For Na5InS4 (P2_1/m), the formation energy is to reach -1.019 eV/atom, within 0.001 eV/atom. The share of S replaced by Se needed for this is found with MACE-MPA-0 calculations in MACE 0.3.16. The available runs are limited to 0, 37.5, 50, 87.5 and 100 %.

The first run, at 87.5 %, gives -1.008 eV/atom. The value is too high. The direction is not yet known. A second run at 100 % gives -1.004 eV/atom. By a linear estimate from the last two runs, the target lies at about 53 %. The next run is at 50 %, the closest setting. It gives -1.015 eV/atom. A straight line through the last two runs reaches the target at about 32 %. The nearest setting available is 37.5 %. It gives -1.019 eV/atom. This lies close enough to the target of -1.019 eV/atom. The search stops after four runs.

For reference, the runs are listed below in the order in which they were made.

| share replaced (%) | formation energy (eV/atom) |
|---|---|
| 87.5 | -1.008 |
| 100 | -1.004 |
| 50 | -1.015 |
| 37.5 | -1.019 |